Task: find which of 11 crystals of space group P2 has a volume per atom of 11.4 Å³ within 0.6 Å³, calculating the volume per atom with LDA in SIESTA for one candidate at a time. The mean atomic mass, already known, is listed for each candidate:

```
candidate   mean atomic mass (u)
TiTaWSi6                   64.57
MgCdW2O8                   52.70
AgAuSn6Bi2                143.51
MgZnW2O8                   48.78
TiTaMoSi6                  54.81
GeSn3Pb4                  157.19
ZrHfNbMoO8                 48.88
TiTaVSi6                   49.81
ZnCdMo2O8                  41.47
MgZnMo2O8                  34.13
NiAuSn6Bi2                138.59
```

Among crystals of space group P2, a higher mean atomic mass has mostly gone with a larger volume per atom in earlier results, and the choice follows this.

TiTaMoSi6 comes first and yields 13.5 Å³.

Too high. Next is MgZnW2O8, whose mean atomic mass is lower (48.78 u). Result: 10.6 Å³.

The result is too low. MgCdW2O8, with the higher mean atomic mass of 52.70 u, follows and gives 11.5 Å³.

The result meets 11.4 Å³ within the tolerance, and this crystal is the one looked for.